# Picking one of the crystals of three elements by its band gap

The goal is to find which of 14 crystals of three elements has a band gap of 0.49 eV, within 0.10 eV. The band gap is calculated with LDA in GPAW, one candidate at a time. A relaxation with PBEsol was done first. The calculations here use the resulting structures.

For all candidates, the mean atomic mass is already available. The following table lists it.

\begin{tabular}{lr}
\hline
candidate & mean atomic mass (u) \\
\hline
RbNiCl3 (P6\_3/mmc) & 50.1 \\
Ca2CoAg (P4/mmm) & 61.7 \\
Al3BiO6 (C2) & 38.6 \\
KNaF2 (P4/mmm) & 25.0 \\
Si5PbN8 (I-4) & 32.8 \\
Ni6Si2B (P-62m) & 46.6 \\
MgZnTe2 (Pmn2\_1) & 86.2 \\
InAlSb2 (F-43m) & 96.3 \\
GeSb2Se4 (I-4m2) & 90.3 \\
CsLuS2 (P6\_3/mmc) & 93.0 \\
FeOs2Sn (Heusler) & 138.8 \\
LiCdBi (half-Heusler) & 109.4 \\
Mn2CoPd (P4/mmm) & 68.8 \\
Sc2AlN3 (P-3m1) & 26.5 \\
\hline
\end{tabular}

Earlier results for crystals of three elements show a trend. Those with a higher mean atomic mass mostly have a smaller band gap. We use this to guide the choice.

The first crystal to be calculated is Mn2CoPd. It gives 0.00 eV.

This is too low. The next choice is Ca2CoAg, which has a lower mean atomic mass of 61.7 u. Its result is 0.00 eV.

The value lies below the target. A crystal with a lower mean atomic mass is therefore next. This is RbNiCl3, at 50.1 u. The result is 0.56 eV.

The target of 0.49 eV is met within the tolerance. The search over crystals took three runs.